The question is which of 12 crystals of space group P-4m2 that contain carbon has a volume per atom of 7.9 Å³, to within 0.7 Å³. The volume per atom is calculated for one candidate at a time with PBE in VASP 6.6.1.

Below, for each candidate, is its mean atomic mass, which is known beforehand.

```
candidate,mean atomic mass (u)
As2CO3,35.0
LaMoC2,64.7
Pt2C,134.1
SnC3,38.7
C,12.0
CdSb2C,92.0
Sr2WPb3C2,125.6
W2C3,80.7
Ti2C,35.9
BC7,11.9
ZnSb2C,80.2
Al3C2,21.0
```

Previous results suggest that, for crystals of space group P-4m2 that contain carbon, the volume per atom is mostly larger where the mean atomic mass is higher. Candidates are picked with this in mind.

1. First up is Ti2C, which gives 13.2 Å³.
2. Since that is too high, BC7 is run next for its lower mean atomic mass (11.9 u). It gives 5.9 Å³.
3. A straight line through the last two results puts the target at a mean atomic mass of about 18.5 u. Of those left, Al3C2 (21.0 u) is nearest, and it gives 10.8 Å³.
4. By a linear estimate the target sits at a mean atomic mass of about 15.6 u, so the next candidate is C, with 12.0 u, the nearest of those left. Result: 7.6 Å³.

That matches the target of 7.9 Å³. Search closed after four runs.